Question: which pressure gives AuBiCl4 (Cmmm) a density of 6.068 g/cm³, to within 0.040 g/cm³? Runs with the unnamed plane-wave code at the PBE+D3(BJ) level settle it. The calculations are limited to 0, 1.5, 3 and 6 GPa.

First result: 5.269 g/cm³, at 0 GPa. With the value too low and given that pressure raises the density, the search continues at 1.5 GPa: 5.550 g/cm³.

A linear estimate from the last two runs puts the target at about 4.3 GPa, so we run the closest setting, 3 GPa, and get 5.744 g/cm³. A straight line through the last two runs reaches the target near 5.5 GPa. The nearest available setting, 6 GPa, gives 6.041 g/cm³. That meets the target: 6 GPa gives 6.041 g/cm³, after four runs.